For MgZnO2 (R-3m), we look for the strain along [1-100] under uniaxial stress that brings the maximum zone-centre phonon frequency without LO shift to 712 cm⁻¹, within 1 cm⁻¹. Each setting is calculated with rigid-ion Morse, using LAMMPS. Possible runs are restricted to the settings -1.6, -0.8, 0, +0.8 and +1.6 %.

Starting at 0 %, the value comes out as 706 cm⁻¹. The value is below the target. With a single point the direction is not yet known, so we try +1.6 % next and get 700 cm⁻¹. The linear estimate from the last two runs is about -1.60 %. The nearest setting that can be used is -1.6 %. It gives 712 cm⁻¹. That is close enough to the target 712 cm⁻¹, and the search ends after three runs.